Tuning the uniaxial stress of LiNbS3 (R-3) by strain along [1-100] under uniaxial stress

The question here is which strain along [1-100] under uniaxial stress gives LiNbS3 (R-3) a uniaxial stress of 1.006 GPa, within 0.090 GPa, and we settled it with PET-OMat-S calculations in UPET. The available runs are restricted to -1.5, -0.75, +0.75 and +1.5 %, and intermediate settings were not computed.

The first run, at -1.5 %, gives -0.939 GPa. Given that more stretching needs more tensile stress, a value that is too low points toward +0.75 %, and the run there gave 0.490 GPa. A straight line through the last two runs reaches the target at about +1.56 %. The nearest available setting is +1.5 %, which gives 0.949 GPa. This is within the tolerance, which ends the search after three runs.